Among 17 crystals that contain arsenic, one with a band gap of 0.47 eV is sought. The tolerance is 0.06 eV. Calculations use vdW-DF-C09 in SIESTA and cover one candidate per run. Before these calculations, all structures were relaxed with PBEsol.

The candidates and their known mean atomic masses are as follows.

\begin{tabular}{lrr}
\hline
candidate & structure & mean atomic mass (u) \\
\hline
SrZn2As2 & P-3m1 & 74 \\
Al5BAs6 & Pmm2 & 50 \\
GaIn2As3 & Cc & 87 \\
Ga3AsP2 & I-4m2 & 58 \\
Al8SbAs7 & Pm & 54 \\
Ga5In3As8 & Pm & 81 \\
FeRuAs2O6 & R3m & 40 \\
AlGa2As3 & Imm2 & 65 \\
Li6SbAs & R-3m & 30 \\
Ga3In4As7 & R3m & 85 \\
In2AsN & P4/mmm & 80 \\
Al4AsP3 & Amm2 & 34 \\
GaIn2AsP2 & Imm2 & 73 \\
AlGa3AsP3 & R3m & 50 \\
GaAlAs2 & Pmc2\_1 & 62 \\
Al5InAs6 & Pmm2 & 58 \\
Al5GaAs6 & P31m & 55 \\
\hline
\end{tabular}

For crystals that contain arsenic, earlier results link the mean atomic mass to the band gap. A higher mean atomic mass mostly means a smaller band gap. Candidates are chosen accordingly.

First, Al5GaAs6 is tried. Its band gap is 1.39 eV.

Too high. The next pick is Ga5In3As8, whose mean atomic mass is higher, at 81 u. It gives 0.00 eV.

The last two results define a straight line. It reaches the target near a mean atomic mass of 72 u. GaIn2AsP2 is the nearest candidate left, at 73 u. It gives 0.60 eV.

Linear estimate: mean atomic mass of about 75 u. Nearest remaining candidate: SrZn2As2, at 74 u. Result: 0.43 eV.

The condition is fulfilled by this crystal. No further candidates are examined.